## Adjustment of pressure to meet a mean nearest-neighbour distance specification for Mg2FeH6 (Fm-3m)

Question: at which pressure does the mean nearest-neighbour distance of Mg2FeH6 (Fm-3m) reach 1.679 Å, within 0.002 Å? Calculations with PBEsol in VASP are used to answer it. Only the following settings can be checked: 0, 5, 10 and 20 GPa.

Starting at 0 GPa yields 1.705 Å.

So far the value is too high, and pressure usually brings the atoms closer together. On that basis 10 GPa is next. Outcome: 1.678 Å.

That is within tolerance of the target, so the search stops here.

For reference, interpolation gives about 9.63 GPa as the setting for exactly 1.679 Å.